The objective is to find, among 10 crystals of space group C2/m, a crystal whose formation energy is -0.645 eV/atom within 0.030 eV/atom. Each candidate is calculated separately with PBE in GPAW 26.7.0. The table below lists the mean nearest-neighbour distance of each candidate, as known from earlier calculations.

| candidate | mean nearest-neighbour distance (Å) |
|---|---|
| FeWB8 | 1.81 |
| Al5In | 2.89 |
| TaNbW2 | 2.80 |
| WMoSi2Ge2 | 2.65 |
| Si4Ge3 | 2.51 |
| Co4RuSi10 | 2.31 |
| Co3Pd | 2.50 |
| AlGaFe2F10 | 1.88 |
| FeAu3 | 2.79 |
| CsKCr4As4 | 2.62 |

Among crystals of space group C2/m, a larger mean nearest-neighbour distance has in earlier results mostly gone with a higher formation energy. The choice of candidates is guided accordingly.

A first calculation, for Si4Ge3, gives 0.383 eV/atom. With the result too high, a candidate with a smaller mean nearest-neighbour distance is selected, namely AlGaFe2F10 at 1.88 Å. It yields -2.522 eV/atom. A linear estimate from the last two results places the target near a mean nearest-neighbour distance of 2.29 Å. The closest remaining candidate is Co4RuSi10, at 2.31 Å. Its result is -0.407 eV/atom. The search is closed without a match. Based on the results obtained and the rule used to guide the search, the desired crystal should have a mean nearest-neighbour distance between 1.88 Å and 2.31 Å, but none of the remaining candidates falls in that range. The closest result was that of Co4RuSi10, at -0.407 eV/atom.